Using VASP and r2SCAN, a series of runs was performed on BaBiO3 (C2/m) to locate the biaxial strain in the (010) plane at which its mean nearest-neighbour distance equals 2.275 Å within 0.003 Å. Only the following settings can be computed: -2.4, -1.2, 0, +1.2 and +2.4 %.

At 0 %, the initial calculation yields 2.261 Å.

So far the value is too low. It is known that stretching a crystal usually moves its atoms apart. The search therefore continues with +1.2 %, and the result is 2.274 Å.

This result is close enough to the target, within the stated tolerance, and the search ends at this point.